Candidate search for a given mean nearest-neighbour distance among crystals of space group C222 that contain sulfur

The question is which of 9 crystals of space group C222 that contain sulfur reaches a mean nearest-neighbour distance of 2.7336 Å within 0.0100 Å. Calculations with r2SCAN in VASP 6.6.1 address one candidate at a time. Candidates and their known mean atomic mass:

```
candidate   mean atomic mass (u)
Zn6Te4SeS                   84.5
ZrTi3S8                     40.9
Ge2BiSb3S8                  69.7
Cd6Te4SeS                  108.0
Zr3HfS8                     59.1
Mg6Te4SeS                   63.9
Zr2HfTiS8                   55.4
ZrHfSn2S8                   63.6
Hg6Te4SeS                  152.1
```

For crystals of space group C222 that contain sulfur, earlier results indicate that mean atomic masses and mean nearest-neighbour distances mostly rise together. Candidates are chosen accordingly.

Candidate 1, ZrTi3S8: mean nearest-neighbour distance 2.4143 Å. The value is too low. Hg6Te4SeS, with a higher mean atomic mass of 152.1 u, comes next and gives 2.7315 Å. This crystal is the one sought. Search complete.